Among 11 crystals that contain tin, the one with a volume per atom of 10.083 Å³, within 0.800 Å³, was sought. The volume per atom was calculated for one candidate at a time at the HISS+SOC level with the unnamed code. Values of the mean atomic mass, available for all candidates beforehand, are collected below.

```
candidate,structure,mean atomic mass (u)
SnS2,Pbcn,60.9
GeSn2Te2Se2,C2/m,103.3
GeSn2Te3Se,Cm,110.3
Co2Sn3Pb,Fmm2,113.5
GeSn2Se4,C2/m,89.4
SnSeS,P4/mbm,76.6
GeSn3O8,Cmmm,46.4
SiSn3O8,Cmmm,42.7
AuSn,NiAs type,157.8
HfSn3O8,Cmmm,55.2
GeSn2Te4,C2/m,117.2
```

For crystals that contain tin, earlier results indicate that the volume per atom is mostly larger when the mean atomic mass is higher. This relation was applied in selecting the candidates.

For SnS2, the first candidate, the volume per atom was calculated as 21.612 Å³. A crystal with a lower mean atomic mass was required, since the result was too high. For SiSn3O8, with 42.7 u, the calculation yielded 10.631 Å³. The target is met by SiSn3O8, with a value of 10.631 Å³, after two runs.